Using PET-OMat-S in UPET, we look for the strain along [001] under uniaxial stress at which the mean nearest-neighbour distance of ScIn7N8 (C2/m) equals 2.306 Å to within 0.002 Å. The choice is limited to -3, -2, -1 and 0 %. Runs at other settings are not possible.

At -3 %, the first calculation gives 2.291 Å. The result so far is too low, and stretching a crystal usually moves its atoms apart. On that basis the search continues with -1 %, which returns 2.320 Å. A straight line through the last two runs reaches the target at about -2.0 %. The nearest available setting is -2 %, which gives 2.306 Å. This is within the tolerance, so the search ends here.

For reference, every run is collected in the following table in the order it was carried out.

| strain (%) | mean nearest-neighbour distance (Å) |
|---|---|
| -3 | 2.291 |
| -1 | 2.320 |
| -2 | 2.306 |